**Worked exercise: finding the share of C replaced by Si that gives C (diamond) a chosen volume per atom**

Exercise: find the share of C replaced by Si for which the volume per atom of C (diamond) equals 17.740 Å³ to within 0.700 Å³. We use r2SCAN, as implemented in the unnamed code. The allowed settings are 0, 25, 50, 87.5 and 100 %, and no others.

Step 1: run at 25 %. The value is 7.996 Å³.
The result is below the target. To learn which way the value moves, we run at 0 %. This gives 5.641 Å³.
The direction was wrong. We switch to the other side and try 87.5 %. This gives 17.296 Å³.
The result at 87.5 %, 17.296 Å³, is close enough to 17.740 Å³. We stop after three runs.